**HfTiB2 (Pmc2_1): strain along [100] under uniaxial stress needed for a given transverse strain**

At which strain along [100] under uniaxial stress does the transverse strain of HfTiB2 (Pmc2_1) reach 0.31 %, within 0.03 %? PBEsol calculations in VASP answer this. Calculations are available only at -2, -1, +1 and +2 %.

Starting at +2 %, the run gives -0.32 %. The current result is too low, and a crystal that is stretched in one direction usually shrinks across it. The search therefore moves to -1 %. This gives 0.16 %. The last two results, joined by a straight line, point to about -1.9 %. At -2 %, the nearest setting, the result is 0.33 %. This meets the target: at -2 % the result is 0.33 %, after three runs.